We now seek, among 10 crystals of space group I4/mcm that contain oxygen, a crystal with a band gap of 4.23 eV, allowing 0.10 eV. The band gap is obtained with PBE0@PBE in GPAW for one candidate after another. All crystal structures were first relaxed with a different method, namely PBEsol, and then used in these calculations. The table below gives the mean atomic mass of each candidate, which is known beforehand.

| candidate | mean atomic mass (u) |
|---|---|
| YAlO3 | 32.78 |
| BaPbO3 | 78.51 |
| AlBiO3 | 56.79 |
| LaAlO3 | 42.78 |
| BaZrO3 | 55.31 |
| LuAlO3 | 49.99 |
| SrZrO3 | 45.37 |
| ZrPb3O5 | 88.09 |
| SrSnO3 | 50.87 |
| SrHfO3 | 62.82 |

In earlier results for crystals of space group I4/mcm that contain oxygen, the crystals whose mean atomic mass is higher mostly have a band gap that is smaller. This trend guides the choice. Starting with LaAlO3, we find a band gap of 5.97 eV. Too high. Following the rule of thumb, we choose AlBiO3, whose mean atomic mass of 56.79 u is higher, and find 3.28 eV. A straight line through the last two results puts the target at a mean atomic mass of about 51.84 u. Of the remaining candidates, SrSnO3 comes nearest, at 50.87 u, and it gives 4.21 eV. Its result lies within the tolerance of the target, so this is the crystal sought, found after three runs.